Using VASP with PBE, we search for the pressure at which the minimum direct gap of BaLiLaTeO6 (F-43m) equals 3.41 eV within 0.03 eV. The set of available settings is limited to 0, 4, 8 and 16 GPa.

The first calculation is made at 16 GPa and gives 3.70 eV. At the extreme setting the value is too high. With no setting further out to try, the search has to continue on the opposite side, and 4 GPa is the next candidate. Its result is 3.24 eV. From a straight line through the two most recent points, the target lies near 8.4 GPa. At 8 GPa, the nearest available setting, the result is 3.41 eV. That is within the tolerance, so 8 GPa is the answer, with a value of 3.41 eV.